The product of resistivity and mean free path is to be 6.756 ×10⁻¹⁶ Ω m², within 0.600 ×10⁻¹⁶ Ω m², for one of 10 crystals that contain hafnium. Candidates are calculated singly with PBE, using VASP.

From earlier calculations, the Fermi velocities of the candidates are as follows.

| candidate | structure | mean Fermi velocity (×10⁵ m/s) |
|---|---|---|
| HfC2 | P6/mmm | 8.9 |
| HfTiSi2 | R-3m | 4.0 |
| HfTiB2 | R-3m | 5.1 |
| HfTiC | R3m | 3.1 |
| Hf2CN | P4/mmm | 9.0 |
| HfMoSi | half-Heusler | 2.4 |
| HfN | rock salt | 10.6 |
| HfNbC2 | P-3m1 | 5.2 |
| HfCrC2 | R-3m | 2.9 |
| HfNbCN | R3m | 6.5 |

We are guided by earlier results for crystals that contain hafnium: where the Fermi velocity is higher, the product of resistivity and mean free path is mostly smaller.

1. First, Hf2CN: 11.322 ×10⁻¹⁶ Ω m².
2. Since the value exceeds the target, we choose a higher Fermi velocity: HfN (10.6 ×10⁵ m/s), which gives 6.577 ×10⁻¹⁶ Ω m².

This crystal therefore meets the requirement, which ends the search.